Finding the thickness of a film with (11-20) faces at which InAlN2 (P3m1) reaches a chosen surface energy

We wish to determine the thickness of a film with (11-20) faces that brings the surface energy of InAlN2 (P3m1) to 1.524 J/m², to within 0.004 J/m². The calculations are made in Quantum ESPRESSO with PBEsol. It should be kept in mind that runs are possible at 5, 6.6, 8.3 and 9.9 Å and at no other settings.

A first calculation is made at 9.9 Å. The result is 1.482 J/m².

With the first run at an end of the range and its result too low, the remaining candidates lie on one side. 8.3 Å is run next and gives 1.517 J/m².

The direction was correct, but the target has not yet been reached. Continuing to 5 Å, we obtain 1.676 J/m².

The target lies between the results at 5 Å and 8.3 Å, so we next try 6.6 Å, which lies between them. It gives 1.527 J/m².

This lies within the tolerance, and we stop the search at this point.